We look for the share of Si replaced by Al that brings the lattice parameter a of Co2NiPtSi4 (Pm) to 5.15 Å, allowing a tolerance of 0.01 Å. The calculations use PBEsol in VASP. Since calculations could be done at 0, 6.25, 12.5 and 25 % only, the question must be answered among these values.

Starting at 6.25 %, we find 5.19 Å. We are above the target, but one result is not enough to fix the direction. A run at 12.5 % gives 5.21 Å.

We moved away from the target, so we reverse and run at 0 %. The result is 5.15 Å. This lies within the tolerance, so 5.15 Å counts as reached after three runs in total.